**Searching crystals of three elements for a target formation energy**

The question is which of the 10 crystals of three elements reaches a formation energy of -0.727 eV/atom within 0.070 eV/atom. Each candidate gets its own calculation with vdW-DF-cx in SIESTA.

The mean atomic mass of each candidate is already known:

```
candidate  structure  mean atomic mass (u)
Ta2Se4S           Cm                101.41
Ca2PH           P3m1                 28.03
ZnHg4Te5        Imm2                150.57
CsCdSb        P4/nmm                122.36
Sc2Ge2Te5       P3m1                 97.02
TlPt5Pb       P4/mmm                198.14
Cs3TaO8        I-42m                 58.97
Zr2NbN3         Immm                 52.90
Ni5AuSn2        Amm2                 90.98
BaHfN2        P4/nmm                 85.96
```

Earlier results on crystals of three elements give a trend. Where the mean atomic mass is higher, the formation energy is mostly higher. The choice of candidate follows it.

The search starts with Zr2NbN3, whose formation energy is -1.949 eV/atom.

That is too low. The next candidate has a higher mean atomic mass. It is CsCdSb, at 122.36 u, and it gives -0.522 eV/atom.

A linear estimate from the last two results gives a mean atomic mass of about 112.38 u. The nearest remaining candidate is Ta2Se4S, with 101.41 u. Its result is -0.723 eV/atom.

This is the crystal that was sought. The search ends.